Which of 13 crystals of space group Cm has an effective hole mass of 0.263 mₑ, within 0.030 mₑ? To find out, the effective hole mass is calculated with AM05 in VASP 6.6.1, one candidate at a time. All values refer to crystal structures that were relaxed beforehand with r2SCAN.

What earlier calculations tell us about the band gap of the candidates is summarised in this table.

| candidate | band gap (eV) |
|---|---|
| Cd4Te3S | 0.4 |
| GaAlN2 | 3.0 |
| ZrTiSnPb3O9 | 2.6 |
| Mg4Te3S | 1.9 |
| NaLiTaNbSe6 | 0.8 |
| YSc4InN6 | 0.5 |
| Ge4SnTe5 | 0.3 |
| AlInBAs3 | 0.4 |
| Pb4TeSO10 | 1.7 |
| Na4Mg4Sb3P | 0.5 |
| YSc4GaN6 | 0.4 |
| AlInBP3 | 0.6 |
| Mg2ZnCd5O8 | 0.6 |

Past results for crystals of space group Cm suggest that a larger band gap mostly comes with a larger effective hole mass. The search leans on that tendency when picking candidates.

The first candidate is Cd4Te3S, and its effective hole mass comes out at 0.159 mₑ. The value lies below the target. A larger band gap is needed, and AlInBP3, with 0.6 eV, gives 0.274 mₑ. That is within the tolerance, so this crystal is the one the search was looking for, found after two runs.